The volume per atom of crystals that contain gallium: a search for a set value

The task is to find a crystal with a volume per atom of 17.024 Å³, within 0.600 Å³. There are 12 crystals that contain gallium to choose from. We calculate them one by one with rSCAN in GPAW 26.7.0.

Each candidate's mean atomic mass is known in advance. It is listed below.

| candidate | mean atomic mass (u) |
|---|---|
| YAl2GaN4 (P3m1) | 33.6 |
| V3Ga (Pm-3n) | 55.6 |
| Ga3Sb2As (I-4m2) | 87.9 |
| AlGa5As6 (P3m1) | 68.8 |
| ZrGa3 (I4/mmm) | 75.1 |
| GaAs (R-3m) | 72.3 |
| YGa6 (Pm-3m) | 72.5 |
| ZrGa5Co (P4/mmm) | 71.3 |
| MnGa4 (Im-3m) | 66.8 |
| GaGe (zinc blende) | 71.2 |
| ZnGaInTe4 (I-4) | 108.6 |
| Al3GaP4 (P-43m) | 34.3 |

For crystals that contain gallium, earlier results link mean atomic mass and volume per atom. Where the mean atomic mass is higher, the volume per atom is mostly larger too. This helps us pick candidates.

We begin with V3Ga and obtain 13.491 Å³. Too low. We need a higher mean atomic mass, so we take MnGa4 (66.8 u). It gives 17.212 Å³. So this is the crystal we were looking for.